Using GFN1-xTB in tblite, we search for the biaxial strain in the (001) plane that brings the strain normal to the plane of AlGa3As2P2 (Pm) to 0.472 %, accepting any result within 0.100 %. The setup allows runs at -1.6, -0.8, +0.8 and +1.6 % only, and nothing in between.

Our first calculation was done at −1.6 %. It gives 1.062 %. Our current value was too high. Physics helps here: a crystal that is stretched in a plane usually gets thinner across it. That fixes the side of the next setting, −0.8 %, and the run there gave 0.499 %. That meets the target of 0.472 % within the tolerance, which ends the search after two runs.